Solution: a crystal among point defects in crystals that contain hafnium with a set change in volume per atom

We search 11 point defects in crystals that contain hafnium for a change in volume per atom of −1.668 %, allowing 0.200 %. The candidates are calculated one after another with PBE+D3(BJ), using VASP. For each candidate the distance to the site's neighbours is already known from earlier calculations:

```json
[
  {"candidate": "ZrHf3Se3S5", "crystal structure": "Pm", "defect": "I-doped, cell of 24 atoms", "mean distance to neighbours (Å)": 2.93},
  {"candidate": "Hf4TeSe7", "crystal structure": "Pm", "defect": "P-doped, cell of 24 atoms", "mean distance to neighbours (Å)": 2.54},
  {"candidate": "ZrHfTeSeS2", "crystal structure": "Pm", "defect": "Sb-doped, cell of 24 atoms", "mean distance to neighbours (Å)": 2.92},
  {"candidate": "ZrHfTe2Se2", "crystal structure": "P2/m", "defect": "12.5% Sb", "mean distance to neighbours (Å)": 2.90},
  {"candidate": "ZrHfTi2S8", "crystal structure": "P2/m", "defect": "12.5% As", "mean distance to neighbours (Å)": 2.67},
  {"candidate": "HfSn2S6", "crystal structure": "C2/m", "defect": "Br-doped, cell of 27 atoms", "mean distance to neighbours (Å)": 2.87},
  {"candidate": "ZrHfSnSe6", "crystal structure": "P3m1", "defect": "Sc-doped, cell of 36 atoms", "mean distance to neighbours (Å)": 2.69},
  {"candidate": "Hf3TiSe8", "crystal structure": "P2/m", "defect": "As-doped, cell of 24 atoms", "mean distance to neighbours (Å)": 2.65},
  {"candidate": "ZrHf2Se3S3", "crystal structure": "P3m1", "defect": "Y-doped, cell of 36 atoms", "mean distance to neighbours (Å)": 2.72},
  {"candidate": "HfPt2Te3Se3", "crystal structure": "P3m1", "defect": "La-doped, cell of 36 atoms", "mean distance to neighbours (Å)": 3.05},
  {"candidate": "HfSnS4", "crystal structure": "P3m1", "defect": "25% P", "mean distance to neighbours (Å)": 2.69}
]
```

In point defects in crystals that contain hafnium, as earlier results show, the change in volume per atom is mostly larger where the distance to the site's neighbours is larger. This points to which candidate to take.

The search starts with Y-doped ZrHf2Se3S3, which gives 0.221 %. To bring the value down, we pick a crystal whose distance to the site's neighbours is smaller: P-doped Hf4TeSe7, at 2.54 Å. The result is −1.738 %. The search is therefore complete after two runs, and this crystal is the answer.